# Adjusting biaxial strain in the (001) plane to reach a target volume per atom in Ti3PtSi4 (Pm)

Calculations at the PBEsol level in GPAW 26.7.0 are used here to find at which biaxial strain in the (001) plane the volume per atom of Ti3PtSi4 (Pm) equals 14.46 Å³, within 0.01 Å³. Runs are possible only at the following settings: -1.6, -0.8, 0, +0.8 and +1.6 %.

At -1.6 %, the first result is 14.41 Å³. The value so far is too low. Because stretching a crystal usually gives it more volume, the next run uses 0 %, which gives 14.53 Å³. A straight line through the last two runs reaches the target at about -0.93 %. The nearest available setting is -0.8 %, which gives 14.47 Å³. With this result inside the tolerance, no further runs are needed.